For Cu3Au (Cu3Au type), we need the biaxial strain in the (001) plane at which its in-plane stress comes to 1.17 GPa within 0.20 GPa. We find it with PBE runs in VASP 6.6.1. Runs can only be done at -1.6, -0.8, +0.8 and +1.6 %.

Starting at +0.8 %, the calculation yields 0.84 GPa.
Next comes +1.6 %, chosen because more stretching needs more tensile stress and the value so far is too low. This run gives 1.69 GPa.
Neither +0.8 % nor +1.6 %, which are neighbours among the available settings, gives a result within the tolerance, although 1.17 GPa lies between the two. Of these, +0.8 % is closer, with 0.84 GPa. A linear estimate places the target near +1.11 %.